Target: a minimum direct gap of 2.04 eV for GaAl3N4 (Pm-3m), give or take 0.02 eV. The setting to find is the pressure. Calculations are done with LDA in PySCF. The crystal structures were relaxed beforehand with PBEsol, a different method from the one used here. The available settings are 0, 3, 6, 9 and 12 GPa. There are no runs at any other setting.

The first calculation, at 3 GPa, yields 1.85 eV.

9 GPa next, since the result is too low and a single run shows no direction. It gives 2.03 eV. That is close enough to 2.04 eV, within the tolerance, so the search ends after two runs.